We look for the strain along [001] under uniaxial stress at which ScS (rock salt) has a volume per atom of 17.811 Å³. A deviation of up to 0.020 Å³ is accepted. The calculations use PET-MAD-S 1.6 in UPET 0.3.1. The only settings that can be computed are 0, +0.8, +1.6 and +2.4 %.

A first calculation at 0 % yields 17.704 Å³. At this point the value is too low. The relevant fact is that stretching a crystal usually gives it more volume. This points to +0.8 % as the next setting. The run gives 17.810 Å³. This value is close enough to 17.811 Å³. The search ends after two runs.